Goal: find the strain along [010] under uniaxial stress that brings the minimum direct gap of Zn3TeSeS (Cm) to 0.80 eV, give or take 0.01 eV. Method: PBEsol+D3(BJ), code: VASP. Keep in mind that the geometries were taken from a PBE relaxation done beforehand. Runs are possible only at -2.4, -1.6, -0.8 and 0 %.

Our first setting is 0 %. It gives 0.90 eV.

Because the first run already used an extreme setting and its value was too high, the search can only move in one direction. We tried -0.8 % next, which gives 0.86 eV.

Going further in the same direction, we run at -1.6 % and obtain 0.82 eV.

The value moved toward the target but did not reach it, so we push on to -2.4 %. The result is 0.77 eV.

Between the neighbouring settings -2.4 % and -1.6 % the result passes through 0.80 eV, but neither run lands within the tolerance. The nearest is -1.6 % with 0.82 eV. A straight line between the two results puts the crossing at about -1.92 %. No setting is found.